**Search among crystals that contain antimony for a target minimum optical phonon frequency**

To find which of 16 crystals that contain antimony reaches a minimum optical phonon frequency of 132 cm⁻¹ within 5 cm⁻¹, we ran PBEsol calculations in Quantum ESPRESSO 7.5, one candidate at a time.

Values of bulk modulus for all candidates were available from earlier calculations:

| candidate | structure | bulk modulus (GPa) |
|---|---|---|
| Al2InSb2As | I-4m2 | 55 |
| Li2VSbO6 | R-3 | 156 |
| Li2TaSbO6 | R3 | 141 |
| MgPtSb | half-Heusler | 102 |
| Al2GaSb3 | P3m1 | 53 |
| NiSb | NiAs type | 130 |
| Al2GaSbP2 | Imm2 | 73 |
| Li2PtSb | F-43m | 90 |
| B6Sb | R-3m | 166 |
| Al2GaSb2P | Imm2 | 61 |
| LiZnSb | half-Heusler | 49 |
| Al2InSbAs2 | I-4m2 | 60 |
| MoSb | WC type | 157 |
| Al3SbAsP | Cm | 68 |
| CdAgSb | half-Heusler | 74 |
| Sr3SbCl3 | Pm-3m | 30 |

Earlier results for crystals that contain antimony showed that those with a higher bulk modulus mostly have a higher minimum optical phonon frequency. This guided the choice of candidates.

1. The first candidate was Al2InSbAs2, and its minimum optical phonon frequency came out as 58 cm⁻¹.
2. The value was below the target. We moved to a higher bulk modulus and took NiSb (130 GPa), which gave 135 cm⁻¹.

It was within the tolerance, so this crystal was the one sought and the search stopped.